We seek the pressure at which YSn3 (Fm-3m) has a minimum optical phonon frequency of 75.7 cm⁻¹, within 0.5 cm⁻¹. The answer comes from PBEsol calculations in the unnamed code. The calculations can be done at 0, 1, 2 and 3 GPa only.

At 3 GPa, the first run yields 84.9 cm⁻¹.

The search started from an extreme setting. That run gave a value that was too high. All remaining settings therefore lie on one side. The next choice was 1 GPa, which gave 79.0 cm⁻¹.

By a linear estimate from the last two runs, the target lies near -0.1 GPa. The closest setting is 0 GPa. Its result is 75.8 cm⁻¹.

This meets the target of 75.7 cm⁻¹ within the tolerance. The search ends after three runs.